Among 9 crystals of two elements, one is sought whose Debye temperature lies within 10 K of 725 K. The Debye temperature is obtained candidate by candidate from CHGNet 0.3.0 calculations in the chgnet package. The following table gives, for each candidate, the mean nearest-neighbour distance as found in earlier calculations.

```
candidate     structure  mean nearest-neighbour distance (Å)
LaBi          rock salt                                 3.31
CuCl        zinc blende                                 2.34
YHg           CsCl type                                 3.23
LaN           rock salt                                 2.65
NbN             WC type                                 2.25
CrN              I4/mmm                                 2.07
Al2O3              C2/m                                 1.80
NbAs             I4_1md                                 2.64
Mg2Sn      antifluorite                                 2.95
```

Within crystals of two elements, earlier work shows that a lower Debye temperature is mostly found together with a larger mean nearest-neighbour distance, and candidates are chosen accordingly. The first candidate is LaBi, with a Debye temperature of 106 K. The result falls short of the target. The next candidate is therefore Al2O3, whose mean nearest-neighbour distance is smaller at 1.80 Å, and it yields 719 K. This crystal meets the target within the tolerance and is the one sought, found after two runs.